For WMoTe2Se2 (P3m1), the minimum direct gap is to be brought to 1.05 eV, within 0.02 eV, by choosing the biaxial strain in the (0001) plane. Calculations with rev-vdW-DF2 in Quantum ESPRESSO at different settings settle the question. Here the available settings are -2, -1, 0, +1 and +2 %, and results exist for no others.

We begin at 0 % and obtain 1.12 eV. That lies above the target. To learn which way to move, we add a run at +2 %, which gives 0.95 eV. Taking the last two runs as points on a straight line puts the target at roughly +0.8 %. Running at +1 %, as near to that as the settings allow, gives 1.04 eV. That is close enough to the target, and the search is complete after three runs.